# Searching crystals of space group P4/mmm for a target minimum direct gap

One candidate at a time, revPBE+D3(BJ) calculations in CP2K 2026.2 give the minimum direct gap of 8 crystals of space group P4/mmm, until one reaches 0.877 eV within 0.090 eV. The candidates and their known mean atomic masses are as follows.

```
candidate   mean atomic mass (u)
Rb2SnPbCl6                  71.0
GaAlN2                      31.2
Cs2LiBiBr6                  96.1
MgZnO2                      30.4
Rb2SnPbI6                  125.8
Mg3ZnO4                     25.3
MgCdS2                      50.2
Na2CaOF2                    23.3
```

For crystals of space group P4/mmm, previous calculations show a trend: as the mean atomic mass rises, the minimum direct gap mostly falls. A higher mean atomic mass therefore suggests a smaller minimum direct gap. The first candidate is MgCdS2, with a minimum direct gap of 1.663 eV. The result is above the target. We turn to Rb2SnPbCl6, whose mean atomic mass is higher at 71.0 u, and obtain 1.340 eV. Based on a straight line through the last two values, the target lies at a mean atomic mass of approximately 100.8 u. The closest candidate not yet calculated is Cs2LiBiBr6, at 96.1 u, and its result is 0.380 eV. No crystal meeting the condition was found in three runs. Taken together with the guiding rule, the results narrow the wanted mean atomic mass to the interval between 71.0 u and 96.1 u. The untried candidates all lie outside it, so the search ends. The closest value obtained was 1.340 eV, for Rb2SnPbCl6.